Calculations with SIESTA, using LDA, are employed to determine the share of Ba replaced by Sr at which the volume per atom of BaF2 (fluorite) equals 16.0 Å³ to within 0.2 Å³. Calculations are, however, available only at 0, 25, 50, 75 and 100 %, so the answer must be drawn from these settings alone.

A first calculation at 50 % produces 16.8 Å³. As the value is above the target and the direction is not yet known, a second point is taken at 0 %, giving 18.5 Å³. Taking the last two results to lie on a straight line gives an estimate of about 74 %, and the run is made at the nearest available setting, 75 %. It gives 16.0 Å³. As this is within the tolerance of the target, the search is complete, having required three runs in all.